### Finding the volume per atom that gives Mo (diamond) a chosen pressure

For Mo (diamond), the pressure should reach 4.7 GPa, within 1.0 GPa. The task is to find the volume per atom at which this happens. Each run is a BLYP calculation in the unnamed plane-wave code. Runs are possible only at the following settings: 21.349, 23.29, 24.261, 26.201 and 27.172 Å³.

I started at 21.349 Å³. This gives 15.7 GPa. So far the result is too high. Since a smaller volume means a higher pressure, the next setting should be 24.261 Å³. The run with 24.261 Å³ gives 0.0 GPa.

A linear estimate from the last two runs puts the target near 23.39 Å³. The closest setting I can use is 23.29 Å³. The result there is 4.2 GPa. The target of 4.7 GPa is met within the tolerance. The search took three runs.

Here are all the runs in the order they were carried out.

| volume per atom (Å³) | pressure (GPa) |
|---|---|
| 21.349 | 15.7 |
| 24.261 | 0.0 |
| 23.29 | 4.2 |